The goal is a net spin moment per atom of 0.393 μB, within 0.010 μB, among 8 crystals that contain barium. Each candidate is calculated in turn, using PBEsol in CP2K 2026.2. Before these calculations, the crystal structures were relaxed with PBE. Below, each candidate is listed with its density of states near the Fermi level from earlier calculations.

```json
[
  {"candidate": "Ba2MoGeO6 (P4/mmm)", "DOS within 0.2 eV of the Fermi level (states/eV per atom)": 0.395},
  {"candidate": "BaSrHfRuO6 (F-43m)", "DOS within 0.2 eV of the Fermi level (states/eV per atom)": 0.265},
  {"candidate": "BaSrRu2O6 (P4/mmm)", "DOS within 0.2 eV of the Fermi level (states/eV per atom)": 1.077},
  {"candidate": "Ba2FeMoO6 (Fm-3m)", "DOS within 0.2 eV of the Fermi level (states/eV per atom)": 0.193},
  {"candidate": "BaSrRu2O6 (Amm2)", "DOS within 0.2 eV of the Fermi level (states/eV per atom)": 0.656},
  {"candidate": "BaSrMgReO6 (F-43m)", "DOS within 0.2 eV of the Fermi level (states/eV per atom)": 0.394},
  {"candidate": "Ba2MoPbO6 (P4/mmm)", "DOS within 0.2 eV of the Fermi level (states/eV per atom)": 0.413},
  {"candidate": "Ba2CoMoO6 (Fm-3m)", "DOS within 0.2 eV of the Fermi level (states/eV per atom)": 0.456}
]
```

The choice is guided by earlier results for crystals that contain barium: where the density of states near the Fermi level is higher, the net spin moment per atom is mostly smaller.

For Ba2CoMoO6, the first candidate, the result is 0.300 μB.

Below target, so we choose a lower density of states near the Fermi level. BaSrHfRuO6 (0.265 states/eV per atom) gives 0.200 μB.

With BaSrHfRuO6, the value moved away from the target despite the rule of thumb. Since density of states near the Fermi level does not settle it alone, the search continues. Since the result falls short, the next pick has a lower density of states near the Fermi level: Ba2FeMoO6 at 0.193 states/eV per atom, yielding 0.400 μB.

Here the search ends, since this is the crystal that was looked for.